The question here is which pressure gives NaLiNb2O6 (R3) a change in volume per atom of -2.6 %, within 0.2 %. It is answered by a series of PBEsol calculations in VASP. Calculations are available only at the settings 1.5, 3, 4.5 and 6 GPa.

The initial run is made at 6 GPa and gives -4.7 %.

The result of the first run, made at an end of the range, is too low. Only settings on one side are left, and 3 GPa comes next, giving -2.6 %. This meets the target of -2.6 % within the tolerance, and the search concludes after two runs.